Screening of crystals that contain oxygen for a chosen Young's modulus

The question is which of 12 crystals that contain oxygen has a Young's modulus of 219.9 GPa, within 7.0 GPa. The Young's modulus is calculated with SevenNet-l3i5+D3(BJ) in SevenNet 0.13.0, one candidate at a time. The volume per atom of each candidate is known from earlier calculations. The values are listed below.

```
candidate           volume per atom (Å³)
Mg2AlGa3O8 (R-3m)                 10.325
YScO3 (Pnma)                      12.319
Mg4CdO5 (Immm)                    10.241
RbHf2AlS4O2 (Cmmm)                20.417
LaScTa2O8 (P2)                    12.868
ScZn3GaO6 (R3m)                   11.996
AlAsO3 (R3m)                      11.292
AgCNO (P2_1/m)                    14.351
Zn3AlGaO6 (R3m)                   10.996
ZnO (P4_2/mnm)                    12.708
Mg2GeSnO6 (R3)                    10.519
NaLiTa2O6 (P4/mmm)                12.373
```

Guide for the search: earlier results for crystals that contain oxygen. In these, the Young's modulus is mostly lower where the volume per atom is larger.

First, YScO3 is tried. Its Young's modulus is 198.3 GPa.

The value lies below the target. So the next candidate should have a smaller volume per atom. Zn3AlGaO6 is chosen, at 10.996 Å³. Its result is 134.7 GPa.

The rule of thumb fails for Zn3AlGaO6. Its result lies further from the target. Other factors besides the volume per atom matter. Since the value is too low, Mg4CdO5 follows. Its volume per atom of 10.241 Å³ is smaller. The calculation gives 223.9 GPa.

Its value meets the target of 219.9 GPa within the tolerance. The search stops with this crystal.